The lattice parameter c of Si3GeO8 (C2) is to be brought to 6.5231 Å, within 0.0500 Å. The required pressure is found by runs with PBEsol, done in the unnamed plane-wave code. Calculations can be carried out at 0, 4, 8, 12 and 16 GPa, and at no other settings.

The first run is made at 0 GPa. It gives 6.9984 Å. The present value is too high. The side to search is set by a known relation: pressure usually shortens the lattice parameters. Accordingly 8 GPa is used. It yields 6.2881 Å. A straight line through the last two runs reaches the target at about 5.4 GPa. The nearest available setting is 4 GPa. It gives 6.5148 Å. With this, the tolerance is met after three runs. No further runs are made.